Search log for SiC (wurtzite): which thickness of a hydrogen-capped film with (10-10) faces gives a band gap of 3.8 eV, with a tolerance of 0.1 eV? Each point is an r2SCAN calculation in VASP. Relaxation of the structures was done separately, with PBE, ahead of these runs. Available settings for the runs: 5.4, 8, 10.7 and 13.4 Å, and no others.

First run at 8 Å: 3.4 eV.

This falls short of the target, but a single result does not fix the direction, so the second calculation is placed at 10.7 Å. It comes out at 3.2 eV.

Since the value moved the wrong way, 5.4 Å, on the other side, is tried next and gives 3.9 eV.

This meets the tolerance. Search finished.

The table below collects every run so far, in order of execution.

| thickness (Å) | band gap (eV) |
|---|---|
| 8 | 3.4 |
| 10.7 | 3.2 |
| 5.4 | 3.9 |